At which biaxial strain in the (001) plane does the band gap of ZrHfO4 (P-4m2) come to 6.069 eV, within 0.030 eV? Runs with HSE06@PBE in GPAW were made to find out. These calculations used structures relaxed previously with PBEsol. Only the settings -1.2, 0, +1.2 and +2.4 % were available for the runs.

The run at 0 % came first and gave 6.292 eV.

The result exceeded the target, but a single run gave no direction. A second run at +1.2 % gave 6.071 eV. The result fell within the tolerance, and no further runs were needed.